Which of 9 films with (11-20) faces has a work function of 3.6 eV, within 0.1 eV? We compute the work function one candidate at a time with r2SCAN in GPAW 26.7.0.

Earlier calculations give the mean nearest-neighbour distance of each candidate:

```
candidate        crystal structure    film  mean nearest-neighbour distance (Å)
Ge5C(11-20)                   P3m1   5.7 Å                                 2.20
NbS(11-20)                 WC type   9.8 Å                                 2.50
Al4CuRu(11-20)                R-3m   4.1 Å                                 2.43
BaAlSi(11-20)                P-6m2   8.6 Å                                 2.80
SrGe2(11-20)             CdI2 type  10.3 Å                                 2.76
NbP(11-20)                 WC type   4.9 Å                                 2.50
CuGeAsSe(11-20)                R3m   5.9 Å                                 2.38
GeC5(11-20)                   P3m1   6.9 Å                                 1.55
MoP(11-20)                 WC type   8.0 Å                                 2.41
```

Among films with (11-20) faces, a larger mean nearest-neighbour distance has mostly gone with a smaller work function in earlier results. The choice follows this.

The first candidate is MoP(11-20), with a work function of 4.5 eV. Too high. Next is BaAlSi(11-20), with the larger mean nearest-neighbour distance of 2.80 Å, giving 3.2 eV. A straight line through the last two results puts the target at a mean nearest-neighbour distance of about 2.68 Å. Closest among those left is SrGe2(11-20) (2.76 Å), which gives 3.6 eV. The result is within tolerance, so this is the crystal sought, and the search ends after three runs.